The task is to find, among 11 crystals of two elements, one with a maximum zone-centre phonon frequency without LO shift of 263 cm⁻¹, give or take 20 cm⁻¹. Each candidate is calculated in turn with PBE in Quantum ESPRESSO. For each candidate, the bulk modulus comes from earlier calculations. They are listed below.

\begin{tabular}{lr}
\hline
candidate & bulk modulus (GPa) \\
\hline
ZrO2 (P4\_2/mnm) & 197 \\
WO3 (ReO3 type) & 234 \\
MnS (rock salt) & 58 \\
CoCu (P4/nmm) & 166 \\
BaO (rock salt) & 70 \\
Li3As (Fm-3m) & 38 \\
NbP (I4\_1md) & 189 \\
GeC (zinc blende) & 165 \\
YN (rock salt) & 160 \\
GaP (wurtzite) & 76 \\
NiSi (CsCl type) & 172 \\
\hline
\end{tabular}

Among crystals of two elements, a higher bulk modulus usually goes with a higher maximum zone-centre phonon frequency without LO shift. The search uses this as a guide.

The first candidate is YN. Its maximum zone-centre phonon frequency without LO shift comes out at 176 cm⁻¹. The result falls short. We turn to a crystal with a higher bulk modulus: ZrO2, at 197 GPa. Its result is 745 cm⁻¹. By a linear estimate, the target sits at a bulk modulus of about 166 GPa. The best match left is CoCu, whose bulk modulus is 166 GPa. The calculation gives 268 cm⁻¹. CoCu meets the target with 268 cm⁻¹. That took three runs.